Target: a band gap of 0.256 eV for SnO2 (P4_2/mnm), within 0.010 eV. Parameter: biaxial strain in the (001) plane. Method: PBE+D3 in CP2K 2026.2. Calculations are available only at the following settings: -1, 0, +1 and +2 %.

Run 1 at 0 % gives 0.395 eV. As the value is too high and one run gives no direction, a second calculation is performed at +1 %, with the result 0.319 eV.

A linear estimate from the last two points puts the target near +1.8 %. The run at +2 %, the closest available setting, gives 0.254 eV. The result is within the tolerance, so no further runs are needed. Total: three runs.